Which biaxial strain in the (001) plane gives InAlSb2 (I-42d) the wanted mean nearest-neighbour distance

The aim was to find the biaxial strain in the (001) plane at which the mean nearest-neighbour distance of InAlSb2 (I-42d) reached 2.7181 Å, within 0.0010 Å. Calculations with PBEsol in VASP 6.6.1 were used. Runs were possible only at 0, +1, +2 and +3 %.

The first run, at +3 %, gave 2.7346 Å. The value so far was too high. Since stretching a crystal usually moves its atoms apart, the next run used +2 %, which gave 2.7261 Å. A straight line through the two latest runs gave about +1.1 % for the target, so the next run was at +1 %, the closest available. It gave 2.7175 Å. The result fell inside the tolerance, so no further runs were made. The search took three runs.